We looked for the strain along [001] under uniaxial stress at which the volume per atom of MgSc4ZnO8 (F-43m) comes to 12.030 Å³, give or take 0.009 Å³. All runs were done with rigid-ion Morse in LAMMPS. We only have calculations at -2.4, -1.2, 0, +1.2 and +2.4 %, so those are the settings to choose from.

Starting at 0 %, we get 11.926 Å³. So far the result is too low. We know that stretching a crystal usually gives it more volume, so the search moves to +2.4 %. That run gives 12.024 Å³. That counts as a match for the target, and the search ends here after two runs.